Finding the biaxial strain in the (10-10) plane that gives CuAgAu3Sn3 (P3m1) a chosen volume per atom

We seek the biaxial strain in the (10-10) plane at which CuAgAu3Sn3 (P3m1) has a volume per atom of 21.343 Å³, to within 0.020 Å³, and we use r2SCAN in VASP 6.6.1 to find it. Our calculations admit no settings other than -3, -1.5, 0, +1.5 and +3 %.

We begin at 0 % and obtain 21.207 Å³.

The value so far is too low. Since stretching a crystal usually gives it more volume, the next run moves to +3 %, which gives 21.443 Å³.

From a linear estimate through the last two points, the target lies at about +1.7 %. At +1.5 %, the closest available setting, the calculation gives 21.337 Å³.

At +1.5 % the result, 21.337 Å³, matches 21.343 Å³ within the tolerance. This ends the search.

The table below collects the runs just described and keeps the order in which they were carried out.

| strain (%) | volume per atom (Å³) |
|---|---|
| 0 | 21.207 |
| 3 | 21.443 |
| 1.5 | 21.337 |